### Working out the biaxial strain in the (001) plane needed for a given mean nearest-neighbour distance in ThO2 (fluorite)

We used VASP with PBEsol to work out which biaxial strain in the (001) plane gave ThO2 (fluorite) a mean nearest-neighbour distance of 2.4295 Å, allowing 0.0020 Å either way. Only the settings -2, -1, 0, +1 and +2 % are admissible for the calculations.

We started at 0 % and got 2.4082 Å. At this point the value was too low. We knew that stretching a crystal usually moves its atoms apart, so we moved to +1 %, which gave 2.4192 Å. We drew a straight line through the last two points, which hit the target near +1.9 %. We ran at +2 %, the closest setting we had, and got 2.4307 Å. So we had hit the target within the tolerance and stopped.